Finding the biaxial strain in the (100) plane that gives ZrHfGe2O8 (I-4) a chosen band gap

This section searches for the biaxial strain in the (100) plane that brings the band gap of ZrHfGe2O8 (I-4) to 3.781 eV, to within 0.010 eV, using PBEsol calculations in VASP. Runs are possible at 0, +0.75, +1.5 and +2.25 %, and not at any setting in between.

The first run, at 0 %, gives 4.027 eV. The search began at the edge of the available settings, where the result came out too high. This leaves one direction open, and the run with +1.5 % gives 3.861 eV.

A linear estimate from the last two results places the target near +2.22 %, so the next run is at +2.25 %, the closest setting. It gives 3.777 eV. The result lies within the tolerance, and the search stops here.